The target was a transverse speed of sound of 4.0 km/s, with a tolerance of 0.1 km/s, and the candidates were 8 crystals of space group P3m1. Each run used r2SCAN in the unnamed plane-wave code and covered a single candidate. From earlier calculations, the volume per atom was available for all candidates, as shown here.

```
candidate,volume per atom (Å³)
GaAlSb2,29.146
ScAl3Ga2N6,11.372
ZnCdHgTe3,33.051
TaNbGe,18.222
Hf2TiCN2,11.238
Zn5CdS3O3,16.302
Ga3InAs4,24.153
GaInN2,13.450
```

For crystals of space group P3m1, earlier results indicated that a larger volume per atom mostly went with a lower transverse speed of sound. We used this to choose among the candidates.

For the first candidate, ZnCdHgTe3, the calculation gave 1.6 km/s. Since the value was below the target, the search moved to a smaller volume per atom with GaInN2, at 13.450 Å³, which gave 3.4 km/s. The value lay below the target, so the search moved to a smaller volume per atom. For Hf2TiCN2, with 11.238 Å³, the calculation gave 4.1 km/s. The value was close enough to 4.0 km/s, and the search stopped with this crystal.